Finding the biaxial strain in the (001) plane that sets the minimum direct gap of SiGe (zinc blende)

Worked exercise: using r2SCAN in the unnamed plane-wave code, determine the biaxial strain in the (001) plane for which the minimum direct gap of SiGe (zinc blende) equals 2.246 eV to within 0.020 eV. Only the settings -1, -0.5, 0, +0.5 and +1 % can be computed. Intermediate values are not available.

The opening run is made at 0 %, and it returns 2.151 eV. Too low so far. To learn which way the value moves, we add a run at -0.5 %, which yields 2.200 eV. The straight line through the last pair of points crosses the target at about -0.97 %, so the next run is at -1 %, the nearest setting. It yields 2.247 eV. That result is close enough to the target of 2.246 eV, and the search ends after three runs.